Screening of crystals that contain phosphorus for a given volume per atom

Among 12 crystals that contain phosphorus, we seek one with a volume per atom of 9.958 Å³ within 0.700 Å³. The calculations use r2SCAN+D3(BJ) as implemented in VASP, one candidate at a time. We list the candidates together with their known mean atomic masses.

<table>
<tr><th>candidate</th><th>structure</th><th>mean atomic mass (u)</th></tr>
<tr><td>Mg3P2</td><td>P-3m1</td><td>26.97</td></tr>
<tr><td>AlPS4</td><td>I222</td><td>31.03</td></tr>
<tr><td>ScAgP2S6</td><td>P-31c</td><td>40.71</td></tr>
<tr><td>InB5P3N3</td><td>P3m1</td><td>25.32</td></tr>
<tr><td>GaB3PN3</td><td>P3m1</td><td>21.89</td></tr>
<tr><td>Al3SbP2</td><td>P3m1</td><td>44.11</td></tr>
<tr><td>B6PN5</td><td>P-6m2</td><td>13.82</td></tr>
<tr><td>Ge2SnPb3P6</td><td>P31m</td><td>89.28</td></tr>
<tr><td>AlIn4As3P2</td><td>R3m</td><td>77.30</td></tr>
<tr><td>AuSbP2Se6</td><td>C2</td><td>85.45</td></tr>
<tr><td>B4PN3</td><td>R-3m</td><td>14.53</td></tr>
<tr><td>AlPSe4</td><td>I222</td><td>62.31</td></tr>
</table>

Among crystals that contain phosphorus, those with a higher mean atomic mass mostly have a larger volume per atom, according to earlier results. The search uses this trend.

The search begins with Al3SbP2. Its volume per atom is 22.939 Å³. This exceeds the target. The next candidate has a lower mean atomic mass. We choose B6PN5, with 13.82 u, which yields 10.220 Å³. This crystal is therefore the one sought, and the search ends.